Target: lattice parameter a of 5.5019 Å for Na2O (antifluorite), within 0.0200 Å. Setting to vary: pressure. Calculations with rev-vdW-DF2 in CP2K 2026.2. We can compute at 0, 2.5, 5 and 7.5 GPa and at no other settings.

Run 1, at 0 GPa, gives 5.5404 Å.

So far the value is too high. We know that pressure usually shortens the lattice parameters. That points to 2.5 GPa, which gives 5.4560 Å.

None of the settings gives a result within the tolerance. The target, 5.5019 Å, lies between the results of the neighbours 0 GPa and 2.5 GPa. 0 GPa is nearest, with 5.5404 Å. A straight line between them gives about 1.1 GPa at the target.